**Screening crystals that contain palladium for a given Fermi velocity**

Which of 11 crystals that contain palladium has a Fermi velocity of 8.4 ×10⁵ m/s, within 0.3 ×10⁵ m/s? To answer this, the Fermi velocity is computed with vdW-DF-C09, using SIESTA 5.4.2, for one candidate at a time.

For each candidate, the volume per atom has already been calculated. These values are given in the table that follows.

| candidate | structure | volume per atom (Å³) |
|---|---|---|
| PdP2 | I4/mmm | 15.0 |
| NiPdBi2 | P-3m1 | 21.0 |
| Co2NiPd | Pmm2 | 11.7 |
| CoPdSeO | R3m | 13.9 |
| PdTe | NiAs type | 21.6 |
| InAu2Pd | P4/mmm | 17.4 |
| PdSi2 | fluorite | 16.4 |
| CoCuPdSn | P3m1 | 15.9 |
| PdSb | NiAs type | 20.7 |
| PdAs2 | I4/mmm | 17.8 |
| PdBi | NiAs type | 22.6 |

The choice is guided by earlier results for crystals that contain palladium, in which a larger volume per atom was mostly accompanied by a higher Fermi velocity. The first calculation is made for CoCuPdSn and yields 1.6 ×10⁵ m/s. Since the result is below the target, a crystal with a larger volume per atom is chosen next. This is PdBi, whose volume per atom is 22.6 Å³, and its result is 8.5 ×10⁵ m/s. Since this result is within the tolerance of the target value, the search among the candidates is complete.